This search varies the biaxial strain in the (110) plane for ZrHfSi2O8 (I-4m2). The target is an in-plane stress of -3.46 GPa, give or take 0.60 GPa. The calculations use MACE-MPA-0 in MACE 0.3.16. Runs are possible only at -2, -1, +1 and +2 %.

The first run, at -2 %, gives -6.66 GPa. So far the result is too low. Since more stretching needs more tensile stress, the next run uses -1 %. The result is -3.30 GPa. The result lies within the tolerance. No further runs are needed.